The aim was to find the biaxial strain in the (100) plane at which the volume per atom of CdSnBiSb (Pmm2) reached 28.011 Å³, within 0.030 Å³. Calculations with rev-vdW-DF2 in VASP were used. Runs were possible only at -3, -2, -1 and 0 %.

At 0 %, the first run gave 28.609 Å³. It is known that stretching a crystal usually gives it more volume. Because the current value was too high, -2 % was chosen next. It gave 28.176 Å³. From a straight line through the last two points, the target lay at about -2.8 %. A run at the nearest available setting, -3 %, returned 28.002 Å³. This was close enough to 28.011 Å³ to end the search. In total it took three runs.